Which of 12 crystals that contain tungsten has a density of 12.3 g/cm³, within 0.3 g/cm³? The density is calculated for one candidate at a time with SevenNet-l3i5 in SevenNet.

Each candidate's mean atomic mass is already available, as listed here.

```
candidate     structure  mean atomic mass (u)
TiW           CsCl type                   116
PtW3         Cu3Au type                   187
Zr4TaNbW2C8         P-1                    69
TiWC               P3m1                    81
CsW3O9           P6/mmm                    64
NbAlW2          Heusler                   122
WSbO5              Pnma                    55
WGeO5              I4mm                    48
WTeO6              P4mm                    51
TaWMoP3           P-6m2                    92
WMoO6            P4/mmm                    47
NbWC               P3m1                    96
```

The choice of candidate follows a pattern seen earlier for crystals that contain tungsten. Where the mean atomic mass is higher, the density is mostly higher as well. First comes CsW3O9, whose density is 7.2 g/cm³. Too low. The next candidate should have a higher mean atomic mass, so we take TiW (116 u). Its result is 12.1 g/cm³. That settles the search: this crystal is the one wanted.